There are 12 candidates, all of them crystals that contain zirconium. We want one with a mean nearest-neighbour distance of 1.946 Å, accurate to 0.020 Å. The calculations use MACE-MPA-0, run in MACE.

We already have the mean atomic mass for each crystal. It is shown in the table.

\begin{tabular}{lr}
\hline
candidate & mean atomic mass (u) \\
\hline
Sr3ZrHf2O9 (P4/mmm) & 57 \\
ZrHfTi2S8 (Pmm2) & 52 \\
ZrNbVN3 (Imm2) & 46 \\
BaSrZrTiO6 (Pmmm) & 46 \\
Zr3HfN4 (P-6m2) & 64 \\
ZrZnAgC2 (I-4m2) & 58 \\
Ba2ZrSnSe6 (P4/mmm) & 96 \\
ZrTaSi2 (P4/mmm) & 82 \\
Sc2ZrAs2SeS (Pmmm) & 63 \\
YZrCo6B4 (P6/mmm) & 48 \\
ZrTiGe2O6 (Amm2) & 38 \\
Ba3ZrSn2O9 (P4/mmm) & 59 \\
\hline
\end{tabular}

Among crystals that contain zirconium, a higher mean atomic mass mostly goes with a larger mean nearest-neighbour distance. This is known from earlier results. It helps us choose the next candidate.

First we take ZrTaSi2. Its mean nearest-neighbour distance is 2.614 Å.

The last result lies above the target. We pick ZrTiGe2O6, since its mean atomic mass of 38 u is lower. Its result is 1.956 Å.

That is close enough to 1.946 Å. This crystal is our answer.